## Tuning the minimum direct gap of C (P6_3/mmc) by thickness of a hydrogen-capped film with (0001) faces

Calculations with GLLB-SC in GPAW are used to determine the thickness of a hydrogen-capped film with (0001) faces at which C (P6_3/mmc) has a minimum direct gap of 5.713 eV, within 0.020 eV. The crystal structures were relaxed beforehand with r2SCAN. Because the runs were restricted to 6.2, 8.3, 10.4 and 12.5 Å, intermediate settings are not considered here.

For the first run, at 12.5 Å, the value obtained is 5.536 eV. Because the opening run at the extreme end of the range already produced a value below the target, the search could move in one direction only. At 10.4 Å the result was 5.701 eV. Since the target of 5.713 eV is met within the tolerance, the search stops here.